Here the question is at what strain along [001] under uniaxial stress the density of WO3 (ReO3 type) comes to 7.191 g/cm³ within 0.010 g/cm³, and it is answered by LDA calculations run in Quantum ESPRESSO 7.5. At -1.6, -0.8, 0, +0.8 and +1.6 %, and at no other setting, runs could be performed.

The search begins at 0 %, where the result is 7.093 g/cm³. So far the result is too low, and stretching a crystal usually lowers its density. The search therefore moves to -1.6 %, where the value is 7.193 g/cm³. Since this is within the tolerance, no further runs are needed, and the search is complete after two runs. Exactly 7.191 g/cm³ would correspond to about -1.568 %, as interpolation between the runs shows.